Search over biaxial strain in the (100) plane for Ti2NbVN4 (C2/m): the density should come to 6.33 g/cm³ within 0.01 g/cm³. Calculations: r2SCAN, VASP. Calculations can be done at -0.8, 0, +0.8 and +1.6 % only.

Starting at 0 %, the result is 6.35 g/cm³.
The last result is too high, and stretching a crystal usually lowers its density. The next run therefore uses +0.8 % and gives 6.29 g/cm³.
Result of the search: no suitable setting. The neighbouring settings 0 % and +0.8 % give results on either side of 6.33 g/cm³, both outside the tolerance. 0 % comes closest, with 6.35 g/cm³. On a straight line between the two results, 6.33 g/cm³ is reached at about +0.27 %.